Finding a crystal with a chosen maximum zone-centre phonon frequency without LO shift among crystals that contain molybdenum

Which of 16 crystals that contain molybdenum had a maximum zone-centre phonon frequency without LO shift of 184.2 cm⁻¹, within 30.0 cm⁻¹? To find out, we calculated the maximum zone-centre phonon frequency without LO shift of one candidate at a time, using PET-OMAD-S in UPET. The table below lists the mean atomic mass of each candidate, which was already known before the search.

```
candidate,structure,mean atomic mass (u)
MoN,P6_3/mmc,55.0
RhMo,R-3m,99.4
TaMoCN,R3m,75.7
Nb2Mo,Fmmm,93.9
Ti2MoN3,P-3m1,39.0
MoAs,I4_1md,85.4
TaMo2SbN2,P4mm,87.1
CrWMoTeSe12,P4,87.9
BaCdWMoO8,I-4,54.8
Nb2Ru3MoSi3,Amm2,74.4
TiAl4Mo,C2/m,42.0
WMoCO,P3m1,77.0
W3MoSi8,P2/m,72.7
TiNbMo2,P2/m,83.2
Ta2MoO8,Cmmm,53.3
Ta2MoS8,Cmmm,64.9
```

Our choice was guided by earlier results for crystals that contain molybdenum. In those, a higher mean atomic mass had mostly come with a lower maximum zone-centre phonon frequency without LO shift. Our first calculation was for MoN, which gave 618.1 cm⁻¹. The last value was too high, so we looked for a higher mean atomic mass. With 87.9 u, CrWMoTeSe12 fit, and it gave 440.8 cm⁻¹. Too high. We moved to a crystal with a higher mean atomic mass and chose RhMo, at 99.4 u. Its result was 184.3 cm⁻¹. Its result fell within the tolerance of the target, and we ended the search after three runs.